The question addressed here is which shear strain between [001] and [110] yields a band gap of 1.28 eV for GaP (zinc blende), within 0.02 eV. It is answered by PBEsol calculations in the unnamed code. Runs are possible at 0, +1.5, +3 and +4.5 % only, and no other settings were considered.

The first calculation, at 0 %, gives 1.45 eV. Since the value at the extreme setting used first was too high, the search was continued on the only remaining side, with +3 %. A value of 1.27 eV was obtained. The target value, 1.28 eV, is thus reached within the tolerance, and the search was stopped. By interpolating between the calculated points, a setting of about +2.83 % is estimated for a value of exactly 1.28 eV.